We look for a crystal with a minimum direct gap of 4.042 eV within 0.050 eV among 8 crystals of space group R3. Each candidate gets its own HSE06 calculation in VASP 6.6.1. A relaxation with PBE provides the crystal structures used here. For each candidate, the mean atomic mass is already known:

```
candidate   mean atomic mass (u)
AlIn3O6                    46.74
Mg2GeSnO6                  33.59
Ga3In3WO12                 48.92
ScFe2BiO6                  46.16
LaScBi2O6                  69.78
InFe2BiO6                  53.15
ZrMn2SnO6                  41.58
Li2TiWO6                   34.16
```

For crystals of space group R3, earlier results link a higher mean atomic mass mostly to a smaller minimum direct gap. We pick candidates with this in mind.

We start with AlIn3O6, which gives 3.193 eV. Too low, so we turn to a lower mean atomic mass and pick Mg2GeSnO6 (33.59 u). The result is 4.808 eV. A linear estimate from the last two results suggests a mean atomic mass of roughly 39.83 u. The closest remaining candidate is ZrMn2SnO6 (41.58 u), which yields 3.433 eV. Fitting a straight line to the last two results places the target at a mean atomic mass of about 38.04 u. Li2TiWO6, at 34.16 u, is the closest of those left, and its result is 4.249 eV. We now compare the remaining candidates with the range that the search rule and the results define: a mean atomic mass between 34.16 u and 41.58 u. None of them lies inside it, and the search closes here. The nearest value so far is 4.249 eV, for Li2TiWO6.